## BN (zinc blende): adjusting pressure to reach a chosen elastic constant C12

We look for the pressure that gives BN (zinc blende) an elastic constant C12 of 188.05 GPa, to within 0.90 GPa, using PBEsol in Quantum ESPRESSO. The only settings we can calculate are 0, 2, 4 and 6 GPa.

First run at 0 GPa: 182.23 GPa. Since the first run already uses an extreme setting and its value is too low, the search can only move one way. 4 GPa is next and gives 194.95 GPa. Drawing a straight line through the last two points puts the target near 1.8 GPa. At 2 GPa, the nearest option, we obtain 188.63 GPa. This is within the tolerance, so the search stops here.